FeCo5Pt6 (Cmmm): matching a target density through the biaxial strain in the (001) plane

The task was to find the biaxial strain in the (001) plane that brought the density of FeCo5Pt6 (Cmmm) to 15.81 g/cm³, within 0.05 g/cm³. Each run was a PBE calculation done in VASP. We restricted ourselves to -1.5, 0, +1.5 and +3 %, because no calculations could be carried out at any other setting.

The first run, at 0 %, gave 15.50 g/cm³. We were too low at this stage. Since stretching a crystal usually lowers its density, we moved to -1.5 %, on the side that should correct this. That run gave 15.81 g/cm³. The value lay within the tolerance, and the search was complete after two runs.